Finding the strain along [100] under uniaxial stress that gives MgAg2HgAs2S6 (P1) a chosen transverse strain

For MgAg2HgAs2S6 (P1) I look for the strain along [100] under uniaxial stress at which the transverse strain comes to 0.279 %, within 0.050 %, using r2SCAN calculations in VASP. The runs I have available cover -1.5, -0.75, +0.75 and +1.5 % and nothing in between.

My first calculation is at +1.5 %. It gives −0.473 %. So far the result is too low, and I know that a crystal that is stretched in one direction usually shrinks across it. That points me to +0.75 %. It gives −0.240 %. If the value changed linearly, the target would be reached at about −0.92 %. The closest available setting is −0.75 %. It gives 0.248 %. This is near enough to 0.279 %, and the search is finished.